Question: at which biaxial strain in the (0001) plane does TiB2 (P6/mmm) reach a c-axis phonon-limited resistivity at 300 K of 7.1 μΩ cm, to within 0.1 μΩ cm? The answer comes from r2SCAN calculations run in the unnamed code. The available runs cover -1, 0, +1 and +2 %, and nothing in between or beyond.

We start at 0 %, which gives 8.1 μΩ cm. This is too high. A single run can't tell us which way to move, so the next run is at -1 %, giving 7.1 μΩ cm. It is within the tolerance, so the search is done after two runs.